Which pressure gives PdAsSe (Immm) the wanted mean nearest-neighbour distance

At which pressure does the mean nearest-neighbour distance of PdAsSe (Immm) reach 2.544 Å, within 0.005 Å? We answer this with PBE+D3(BJ) calculations in VASP. Our setup supports runs at 0, 5, 10 and 20 GPa only.

The first run, at 0 GPa, gives 2.650 Å.

Because pressure usually brings the atoms closer together, a result that is too high points to 5 GPa as the next setting. That run gives 2.620 Å.

A linear estimate from the last two runs puts the target near 17.7 GPa. We run at 20 GPa, the closest available setting, and obtain 2.542 Å.

The result matches the target of 2.544 Å within the tolerance, and the search stops after three runs.